## Memo: pressure needed to reach a target density for NiCu7 (Cmmm)

To find the pressure that brings the density of NiCu7 (Cmmm) to 9.18 g/cm³ (within 0.05 g/cm³), a series of EAM calculations was run in LAMMPS. Runs are available only at 0, 4, 8, 12 and 16 GPa.

Run 1 was made at 0 GPa and gave 8.92 g/cm³. Current result: too low. It is known that pressure raises the density. That points to 4 GPa, which gives 9.18 g/cm³. That meets the target: at 4 GPa, the result is 9.18 g/cm³, after two runs in total.